Which of the sheets that contain aluminium meets a target band gap

To find a band gap of 1.50 eV, within 0.10 eV, among 10 sheets that contain aluminium, we evaluate the candidates one at a time with LDA in GPAW. The following table reports the mean nearest-neighbour distance of each candidate as known from earlier calculations.

| candidate | form | mean nearest-neighbour distance (Å) |
|---|---|---|
| AlGa2In3Se3S3 | single layer | 2.458 |
| AlTe | single layer | 2.588 |
| Al3BN4 | single layer | 1.609 |
| AlCl3 | single layer | 2.301 |
| LiAlI4 | single layer | 2.737 |
| AlSb | single layer | 2.524 |
| AlB3N4 | single layer | 1.487 |
| Al2GaIn3Se3S3 | single layer | 2.457 |
| Al2SeS | 4 layers | 2.364 |
| ScAlSe3 | single layer | 2.427 |

For sheets that contain aluminium, earlier results link a larger mean nearest-neighbour distance to a smaller band gap in most cases, and the search relies on this link.

A calculation for AlCl3, the first candidate, yields 5.45 eV. To bring the result down, the next candidate is LiAlI4, whose mean nearest-neighbour distance of 2.737 Å is larger. It gives 1.46 eV. This meets the target of 1.50 eV, so this crystal is the one sought.